The maximum atomic spin moment of films with (110) faces that contain nickel: a screening study

PBEsol calculations in Quantum ESPRESSO, done one candidate at a time, are used to find which of 8 films with (110) faces that contain nickel has a maximum atomic spin moment within 0.07 μB of 2.89 μB.

For each candidate, the density of states near the Fermi level is available from earlier calculations:

| candidate | crystal structure | film | DOS within 0.2 eV of the Fermi level (states/eV per atom) |
|---|---|---|---|
| MnNi2Ge(110) | Heusler | 8.1 Å | 0.63 |
| Ni(110) | – | 7 Å, Ni at the surface | 1.78 |
| MnNi2Sn(110) | Heusler | 4.2 Å | 0.72 |
| CoNi2Cu2(110) | I4/mmm | 7.0 Å | 0.95 |
| FeCoNi2(110) | P4mm | 6.9 Å | 1.20 |
| AlFeNi2(110) | – | 8 Å, Fe at the surface | 0.86 |
| Mn2CoNi(110) | P4/mmm | 4.0 Å | 1.24 |
| MnCoNiPd(110) | Pmm2 | 8.5 Å | 0.94 |

Earlier results for films with (110) faces that contain nickel show that those with a higher density of states near the Fermi level mostly have a smaller maximum atomic spin moment, and we use this to guide the choice.

First, MnNi2Ge(110) is calculated, with a result of 3.63 μB.

This is too high, so we move to a crystal with a higher density of states near the Fermi level: MnCoNiPd(110), with 0.94 states/eV per atom. It gives 3.62 μB.

The value is too high. FeCoNi2(110), whose density of states near the Fermi level is higher at 1.20 states/eV per atom, comes next and gives 2.92 μB.

With this result inside the tolerance, the search stops here, after three runs.